Setting the minimum direct gap of ZrHf3Se8 (single layer) by variation of biaxial strain in its plane

For ZrHf3Se8 (single layer), the biaxial strain in its plane is sought at which the minimum direct gap equals 0.67 eV to within 0.01 eV. The minimum direct gap is calculated with WC using GPAW. The crystal structures were relaxed beforehand with PBE. Only the settings 0, +0.75, +1.5 and +2.25 % were available for the calculations.

The first run, at 0 %, gave 0.42 eV. Because the first run was made at the extreme setting and its result was too low, the search can proceed in one direction only. The run at +1.5 % followed and gave 0.59 eV. A linear estimate from the last two results places the target near +2.21 %. The run at +2.25 %, the closest setting available, gave 0.67 eV. The target is thus met within the tolerance, and the search concludes.